Our question: at what biaxial strain in the (11-20) plane does the density of NbGaC2 (P6_3mc) reach 5.64 g/cm³, within 0.01 g/cm³? We answer it with PBEsol calculations in GPAW 26.7.0. The answer must come from the settings we can actually run. Those are -1.5, 0, +1.5 and +3 %, and only those.

Our starting point is 0 %. There the value is 5.84 g/cm³.

Physics tells us that stretching a crystal usually lowers its density. The value is too high, so we step to +3 %. The result is 5.64 g/cm³.

That is within the tolerance, so the search ends.